Screening films with (11-20) faces that contain nitrogen for a specified minimum direct gap

This experiment searches 8 films with (11-20) faces that contain nitrogen for a minimum direct gap of 0.759 eV, with a tolerance of 0.080 eV. The minimum direct gap of each candidate is obtained separately with PBE in Quantum ESPRESSO.

Earlier calculations give the following values of mean nearest-neighbour distance for the candidates.

| candidate | crystal structure | film | mean nearest-neighbour distance (Å) |
|---|---|---|---|
| AlB3N4(11-20) | P3m1 | 5.4 Å | 1.474 |
| InAlN2(11-20) | P3m1 | 10.0 Å | 1.933 |
| CaCN2(11-20) | R-3m | 9.3 Å | 1.528 |
| Al2InN3(11-20) | P3m1 | 9.8 Å | 1.905 |
| SrMg2N2(11-20) | P-3m1 | 7.3 Å | 2.185 |
| ScAlN2(11-20) | P3m1 | 8.3 Å | 1.913 |
| BN(11-20) | wurtzite | 3.8 Å | 1.461 |
| In3AsPN(11-20) | P3m1 | 8.1 Å | 2.362 |

Among films with (11-20) faces that contain nitrogen, earlier calculations indicate that a larger mean nearest-neighbour distance usually goes with a smaller minimum direct gap, and the search is guided accordingly.

BN(11-20) is calculated first, giving a minimum direct gap of 2.733 eV. Since the value lies above the target, InAlN2(11-20) is chosen for its larger mean nearest-neighbour distance of 1.933 Å. Its result is 0.968 eV. Too high. Moving to a larger mean nearest-neighbour distance, the search takes SrMg2N2(11-20), whose mean nearest-neighbour distance is 2.185 Å, and obtains 0.667 eV. Search concluded without a match. On the results so far and the selection rule, the sought crystal should have a mean nearest-neighbour distance between 1.933 Å and 2.185 Å, yet none of the remaining candidates falls within that interval. The closest value obtained was that of SrMg2N2(11-20), at 0.667 eV.